Using LDA+SOC in GPAW 26.7.0, we look for the number of layers at which MoTeSe (P6_3mc) reaches a band gap of 0.689 eV, allowing a deviation of 0.060 eV. The geometries entering these calculations come from an earlier relaxation with PBE+D3(BJ). Runs exist for 1, 2, 3 and 4 layers and for no other settings, so the question has to be answered on this grid.

A first calculation at 4 layers yields 0.000 eV.

Since the first run, made at the end of the range, gave a value that was too low, every setting that could raise it lies on the same side. We take 2 layers next and find 0.674 eV.

This result is close enough to the target of 0.689 eV, and the search stops after two runs.